The question is which strain along [0001] under uniaxial stress gives NaY2FeO6 (R-3) a band gap of 1.854 eV, to within 0.010 eV, and it is answered by mBJ calculations in VASP 6.6.1. All structures had been relaxed with r2SCAN before the properties were calculated with a different method. Calculations are available only at -1.5, 0, +1.5 and +3 %, so the answer has to be chosen from among these settings.

Starting at +3 %, the result is 1.940 eV.

We started at one end of the available settings, and the value there is too high. Only the settings on the opposite side can help, so the next run uses +1.5 % and yields 1.860 eV.

With this result inside the tolerance, the search is finished.